**Finding the right pressure for a target density of states near the Fermi level in ZrHf7Si8 (Pmmm)**

Using LDA in SIESTA, I looked for the pressure at which the density of states near the Fermi level of ZrHf7Si8 (Pmmm) equals 0.42 states/eV per atom to within 0.01 states/eV per atom. The atomic positions and cells had been relaxed with r2SCAN before I ran these calculations. The settings available to me were limited to 0, 4, 8 and 16 GPa.

The first calculation, at 0 GPa, comes out at 0.52 states/eV per atom.

At the edge of the available range, the first setting gives a value above the target. The search is thus restricted to one side. Setting 4 GPa is tried next and yields 0.50 states/eV per atom.

Fitting a straight line to the last two runs points to about 20.0 GPa. The nearest setting, 16 GPa, gives 0.42 states/eV per atom.

Since this is within the tolerance, there was no need for another run.